The question was which of 10 crystals that contain titanium had a density of states near the Fermi level of 1.47 states/eV per atom, within 0.04 states/eV per atom. The density of states near the Fermi level was calculated with PBE in VASP, one candidate at a time.

Previous calculations supplied the mean nearest-neighbour distance of all candidates, which are set out in the following table.

| candidate | mean nearest-neighbour distance (Å) |
|---|---|
| TiW7 (P-4m2) | 2.6081 |
| Ti6PdIr (P-6m2) | 2.7374 |
| TiNbAl2Pt4 (P4/mmm) | 2.7433 |
| TiVSi2 (P2_1/m) | 2.4506 |
| TiW (CsCl type) | 2.7515 |
| TiNb2N3 (P-3m1) | 2.1690 |
| TiCr3O6 (R3) | 1.9732 |
| TiMo2CN2 (P-6m2) | 2.1667 |
| HfTiSi2Ge2 (F222) | 2.6436 |
| TiGeSe4 (Cmmm) | 2.5416 |

Among crystals that contain titanium, a larger mean nearest-neighbour distance had mostly gone with a higher density of states near the Fermi level in earlier results. The choice of candidates followed this trend. The first candidate was TiMo2CN2, whose density of states near the Fermi level came out at 0.36 states/eV per atom. The value lay below the target. The next candidate therefore had a larger mean nearest-neighbour distance: TiW, with 2.7515 Å, which gave 1.69 states/eV per atom. A straight line through the last two results put the target at a mean nearest-neighbour distance of about 2.6548 Å. Of the candidates left, HfTiSi2Ge2 came nearest, at 2.6436 Å, and it gave 0.35 states/eV per atom. By a linear estimate through the last two results, the target lay at a mean nearest-neighbour distance of about 2.7338 Å. Of those not yet calculated, Ti6PdIr, at 2.7374 Å, came closest. It gave 1.47 states/eV per atom. This crystal matched the target, and the search was complete after four runs.